Which of 13 crystals that contain aluminium has a minimum direct gap of 2.033 eV, within 0.100 eV? We compute the minimum direct gap one candidate at a time with PBEsol in FLEUR MaX-R8.1. Relaxation of the structures was done earlier with r2SCAN.

The known mean atomic mass of each candidate:

```
candidate                  mean atomic mass (u)
ScAl2N3 (Immm)                               23
ScAlBN3 (P-3m1)                              21
AlP (zinc blende)                            29
Al4As3P (R3m)                                45
Al4SbAs2P (P-42m)                            51
YScAl2N4 (P2/m)                              30
Sc3AlN4 (P-43m)                              27
Al3InN4 (Cm)                                 31
LaAlSe3 (R-3c)                               81
Al3SbAs2 (I-4m2)                             59
ScAlO3 (C2/c)                                24
Al3SbAsP (Imm2)                              51
LaAlO3 (cubic perovskite)                    43
```

The choice is guided by earlier results for crystals that contain aluminium: where the mean atomic mass is higher, the minimum direct gap is mostly smaller.

The search begins with LaAlSe3, at 0.612 eV. Since the value is too low, we pick Al3SbAs2 with its lower mean atomic mass (59 u) and obtain 1.096 eV. Below the target, hence Al4As3P next, whose mean atomic mass of 45 u is lower. Result: 2.024 eV. That is within tolerance. This crystal is the one looked for, and the search ends.